We look for an elastic constant C44 of 147.7 GPa, to within 4.0 GPa, among 10 crystals that contain gallium, calculating the candidates one by one with SevenNet-0 in SevenNet.

The following table summarises what earlier calculations tell us about the volume per atom of each candidate.

| candidate | volume per atom (Å³) |
|---|---|
| GaRu3 (Cu3Au type) | 13.96 |
| Ga2FePt (P4/mmm) | 13.79 |
| GaInBAs3 (P3m1) | 21.79 |
| AlGa2P3 (P3m1) | 20.87 |
| Zr4AlGaC2 (P-6m2) | 17.50 |
| Ga2CuAgSe4 (I-4) | 24.18 |
| Sc2AlGaO6 (P-6m2) | 10.97 |
| ScGa3N4 (Pm-3m) | 10.31 |
| Al2GaBSb4 (P3m1) | 26.76 |
| AlGa2N3 (P6_3mc) | 11.35 |

For crystals that contain gallium, earlier results suggest that the elastic constant C44 is mostly lower where the volume per atom is larger. We let this guide the search.

1. We start with Sc2AlGaO6, which gives 110.7 GPa.
2. Since this falls short, the next candidate should have a smaller volume per atom. We take ScGa3N4, with 10.31 Å³, and get 145.1 GPa.

With this result inside the tolerance, the search has found its crystal after two runs.